Using PBE in the unnamed code, we calculate the maximum atomic spin moment of 12 films that contain iron one by one until one comes within 0.1 μB of 2.3 μB.

From previous calculations, we already know the density of states near the Fermi level of every candidate. They are listed below.

```
candidate       crystal structure                    film  DOS within 0.2 eV of the Fermi level (states/eV per atom)
FeSb2(001)                   Pnnm                   6.6 Å                                                       0.81
FeCoNi(11-20)                P3m1                   5.0 Å                                                       1.24
Fe3CoNi2(110)                Pmmm                   4.1 Å                                                       0.95
Fe2CoNi(100)                 Imm2                   4.9 Å                                                       0.90
FeNi(100)                    C2/m                  12.4 Å                                                       1.02
MnFeB8(110)                  P2/m                   5.0 Å                                                       0.21
Fe2NiPt(010)                 C2/m                   6.7 Å                                                       1.01
MnFeGe4(100)                    –  9 Å, Ge at the surface                                                       0.72
Fe5Ni4Pt(110)                Pmmm                   8.4 Å                                                       0.89
Fe2Ni9Pt(0001)              P-3m1                   6.2 Å                                                       1.25
ScTaFeCo(110)                P4mm                   6.5 Å                                                       0.92
Fe3Ge(111)             Cu3Au type                   8.4 Å                                                       0.68
```

To choose among the candidates, we lean on earlier results for films that contain iron. In those, a higher density of states near the Fermi level mostly came with a larger maximum atomic spin moment. The first candidate is Fe2CoNi(100), and its maximum atomic spin moment comes out as 2.9 μB. That is too high. The next candidate, MnFeGe4(100), has a lower density of states near the Fermi level (0.72 states/eV per atom) and gives 2.6 μB. To bring the value down, we choose a crystal with a lower density of states near the Fermi level, namely Fe3Ge(111) (0.68 states/eV per atom). The result is 2.3 μB. This crystal meets the target of 2.3 μB within the tolerance, and the search ends.